### Searching over the biaxial strain in the (0001) plane for a target minimum direct gap in B2PN (R3m)

In this example we ask at which biaxial strain in the (0001) plane the minimum direct gap of B2PN (R3m) reaches 1.59 eV, within 0.02 eV. We answer the question with calculations using GFN1-xTB in tblite 0.8.0. The calculations can be carried out only at the following settings: -2.4, -1.6, -0.8 and 0 %.

At 0 %, the calculated value is 1.30 eV. With the first run at an end of the range and its result too low, the remaining candidates lie on one side. −0.8 % is run next and gives 1.44 eV. A straight line through the last two results reaches the target at about −1.66 %. The nearest available setting is −1.6 %, which gives 1.59 eV. This lies within the tolerance, and we stop the search at this point.